**Tuning the lattice parameter a of TiTaGe2O6 (Fm-3m) by pressure**

Which pressure gives TiTaGe2O6 (Fm-3m) a lattice parameter a of 7.845 Å, within 0.009 Å? Runs with SevenNet-l3i5 in SevenNet settle it. Runs can be done only at 0, 4, 8 and 16 GPa.

The run at 16 GPa comes first and returns 7.734 Å. The value so far is too low. Since pressure usually shortens the lattice parameters, the next setting is 4 GPa, which gives 7.864 Å.

The target falls between the values at 4 GPa and 16 GPa. The run at 8 GPa, between the two, gives 7.818 Å. No setting reaches the target 7.845 Å within the tolerance. The target lies between the results for the neighbouring settings 4 GPa and 8 GPa, and the closer one is 4 GPa with 7.864 Å. Linear interpolation puts the target at about 5.7 GPa.